To find the biaxial strain in the (001) plane for which the volume per atom of BaClF (P4/nmm) equals 22.89 Å³ within 0.02 Å³, we run a series of PBEsol calculations in VASP. The calculations are limited to a fixed set of settings, namely 0, +0.75, +1.5 and +2.25 %.

The first run, at 0 %, gives 22.48 Å³. So far the value is too low. Since stretching a crystal usually gives it more volume, the next run moves to the side that this points to, with +0.75 %, and gives 22.62 Å³. From a linear estimate based on the last two runs, the target lies at about +2.20 %. Running at +2.25 %, the nearest available setting, yields 22.90 Å³. With the result inside the tolerance around the target of 22.89 Å³, the search is complete.

Here are all of the runs from this part, in the order in which they were made.

| strain (%) | volume per atom (Å³) |
|---|---|
| 0 | 22.48 |
| 0.75 | 22.62 |
| 2.25 | 22.90 |